### Selecting from crystals that contain barium by elastic constant C13

Target: an elastic constant C13 of 74.16 GPa, within 3.00 GPa, among 12 crystals that contain barium. Candidates are computed one by one using PET-OMat-S in UPET 0.3.1.

From earlier calculations, the candidates have the following volumes per atom:

```
candidate	structure	volume per atom (Å³)
BaLi2Se2	I4/mmm	23.460
BaNiCu2	R3m	21.038
BaZrFe2O6	P4/mmm	12.082
BaSrIn4P4	P-3m1	27.803
BaSnS2	R-3m	29.504
BaNiIr2	R3m	22.961
Ba3Mn4PbO12	P-3m1	13.206
BaPt2B2	I4/mmm	18.214
Ba2EuSi6	P-3m1	23.991
BaCoF6	R-3m	14.276
BaSrTa2O6	P4/mmm	13.740
K3BaSe2Br	P4/mmm	41.542
```

Earlier results show that, for crystals that contain barium, the elastic constant C13 is mostly lower when the volume per atom is larger. This guides which candidate comes next.

The first candidate is BaSrTa2O6, with an elastic constant C13 of 93.35 GPa.

Too high. Next is BaPt2B2, with the larger volume per atom of 18.214 Å³, giving 25.48 GPa.

A linear estimate from the last two results points to a volume per atom near 15.005 Å³, so we take BaCoF6 (14.276 Å³), the nearest remaining, and get 26.62 GPa.

The search ends without a match. The results so far and the search rule put the wanted volume per atom between 13.740 Å³ and 14.276 Å³, and no untried candidate falls in that range. The closest result was that of BaSrTa2O6, at 93.35 GPa.